Tuning the lattice parameter a of AlP (wurtzite) by changing the pressure

In this example, the question is at which pressure the lattice parameter a of AlP (wurtzite) reaches 3.873 Å, within 0.003 Å. To answer it, we run calculations with GFN1-xTB in tblite. Before you choose, check which settings are available. The calculations exist only for 0, 1, 2, 3 and 4 GPa.

At 1 GPa, the first run comes out at 3.907 Å. So far the value is too high. Since pressure usually shortens the lattice parameters, the next setting should lie on the side this points to, so we try 2 GPa. It gives 3.890 Å. Using a straight line through the two latest results, the estimate is about 3.0 GPa. The closest setting we can use is 3 GPa, and it yields 3.874 Å. This result is close enough to the target of 3.873 Å, and the search stops here after three runs.